The density of Ni6Pt2Si7Ge (Pm) is calculated at several values of pressure with PET-OMAD-S in UPET, until it reaches 8.44 g/cm³ to within 0.03 g/cm³. The settings open to calculation are limited to 0, 5, 10 and 15 GPa.

Starting at 0 GPa, the result is 8.22 g/cm³. At this stage the result is too low. It is known that pressure raises the density, so the search moved to 10 GPa, which gave 8.65 g/cm³. A linear estimate from the last two runs puts the target at roughly 5.1 GPa. The closest setting available is 5 GPa, and it gives 8.45 g/cm³. That is close enough to the target of 8.44 g/cm³, and the search stops after three runs.

The runs discussed, in the order in which they were done:

| pressure (GPa) | density (g/cm³) |
|---|---|
| 0 | 8.22 |
| 10 | 8.65 |
| 5 | 8.45 |